The aim is to find the biaxial strain in the (110) plane giving MgO (rock salt) a band gap of 4.28 eV, accurate to 0.04 eV. Each run is a WC calculation in FLEUR. For the structures, we used geometries relaxed with r2SCAN. Only the settings 0, +1.2, +2.4 and +3.6 % are available for runs.

A first calculation at 0 % yields 4.78 eV. The first run used the setting at one end of the range, and its value came out too high. That leaves only the settings on one side, so +1.2 % is tried next. It gives 4.53 eV. On a straight line through the two most recent points, the target would be met at about +2.4 %. The closest available setting, +2.4 %, gives 4.28 eV. The result lies within the tolerance, which ends the search after three runs.